Target volume per atom for NbN (WC type): scan of strain along [1-100] under uniaxial stress

Sought: the strain along [1-100] under uniaxial stress at which NbN (WC type) has a volume per atom of 10.70 Å³, within 0.01 Å³. Calculations with PBEsol in VASP. Calculations can be run at 0, +1, +2 and +3 % and at no other settings.

Starting at 0 %, the result is 10.64 Å³.

The result is too low, and stretching a crystal usually gives it more volume. The search therefore continues with +1 %, giving 10.70 Å³.

The search is complete after two runs, as this result lies within tolerance.